**Tuning the band gap of ScInN2 (R-3m) by biaxial strain in the (0001) plane**

This experiment determines, with PBE in VASP, the biaxial strain in the (0001) plane at which ScInN2 (R-3m) has a band gap within 0.008 eV of 1.013 eV. The available settings are limited to -0.5, 0, +0.5 and +1 %, and each run uses one of these.

Starting at 0 %, the calculation yields 1.028 eV.

Above target, direction unknown. Second run at +0.5 %: 1.063 eV.

Since the last step increased the distance to the target, the search turns to the other side, at -0.5 %, where the result is 0.990 eV.

The search ends without a match. Settings -0.5 % and 0 % are adjacent, and their results bracket the target of 1.013 eV, yet both fall outside the tolerance. The closest is 0 %, giving 1.028 eV. Linear interpolation between them places the target at about -0.20 %.